We wanted to find the biaxial strain in the (100) plane at which MnFe2Ni5Pt4 (Pmm2) had a maximum atomic spin moment of 2.99 μB, give or take 0.01 μB. For that we ran LDA in the unnamed code. Only the settings -2, -1, 0, +1 and +2 % are admissible for the calculations.

We opened with a run at -1 %. It returned 3.04 μB. Since the result was too high and one run said nothing about the direction, the next run went at +1 %. It came out at 3.18 μB. Joining the last two results with a straight line pointed to about -1.7 % for the target. The run at -2 %, the nearest available setting, gave 2.99 μB. That fell inside the tolerance, and we were done after three runs.

The runs we described are gathered here in the order in which we carried them out.

| strain (%) | max. spin moment of an atom (μB) |
|---|---|
| -1 | 3.04 |
| 1 | 3.18 |
| -2 | 2.99 |